Target: a Fermi velocity of 10.7 ×10⁵ m/s ± 0.1 ×10⁵ m/s for ZnCu2 (I4/mmm). The setting varied is biaxial strain in the (001) plane, and each run is a PBE calculation in GPAW. The available settings are limited to -1, 0, +1 and +2 %.

Run 1 is at 0 % and gives 10.9 ×10⁵ m/s. As the result exceeds the target and one run cannot indicate the way to go, a further calculation is done at +1 %, with a result of 11.1 ×10⁵ m/s.

On a straight-line estimate the target falls at about −1.0 %, so the next run is at the nearest setting, −1 %. It gives 10.7 ×10⁵ m/s. That lies close enough to 10.7 ×10⁵ m/s, and the search stops after three runs.